### Target band gap for Cd2SeS (P-4m2): search over biaxial strain in the (001) plane

Calculations with PBE0@PBE in GPAW 26.7.0 are used to determine the biaxial strain in the (001) plane at which the band gap of Cd2SeS (P-4m2) equals 2.30 eV, within 0.01 eV. Structural relaxation preceded these calculations and was carried out with PBEsol. Runs can be performed at 0, +1.5, +3 and +4.5 %, and at no other setting.

The search starts at 0 %, with a result of 2.36 eV. The first run used the extreme setting at one end of the available range, and its value was already too high. Only settings on one side of it could therefore bring the value down, and the next run used +1.5 %, which gave 2.30 eV. The result agrees with the target of 2.30 eV within the tolerance, so no further runs were made.